### Which of the crystals of three elements has the wanted effective electron mass

Which of 8 crystals of three elements has an effective electron mass of 0.340 mₑ, within 0.030 mₑ? The effective electron mass is calculated with SCAN in VASP 6.6.1, one candidate at a time. The crystal structures were relaxed beforehand with r2SCAN+D3(BJ), a different method from the one used for the values here. The following table collects the band gap of the candidates from earlier calculations.

| candidate | band gap (eV) |
|---|---|
| H3C3S (P2_1/c) | 1.64 |
| HgPbTe2 (R3m) | 0.49 |
| HfPt2S6 (P-31m) | 1.34 |
| MgSn5O6 (Cm) | 0.90 |
| MgGeO3 (Pnma) | 3.89 |
| MgSn5O6 (P4mm) | 0.56 |
| MoSeS (P6_3mc) | 0.92 |
| Sn3Se4S2 (P3m1) | 0.90 |

To choose among the candidates, we use what earlier results for crystals of three elements show: a larger band gap mostly comes with a larger effective electron mass. For HgPbTe2, the first candidate, the calculated effective electron mass is 0.276 mₑ. Because this is too low, we try MgSn5O6 (Cm), which has a larger band gap (0.90 eV), and obtain 0.330 mₑ. This is close enough to 0.340 mₑ, so this crystal is the answer to the search.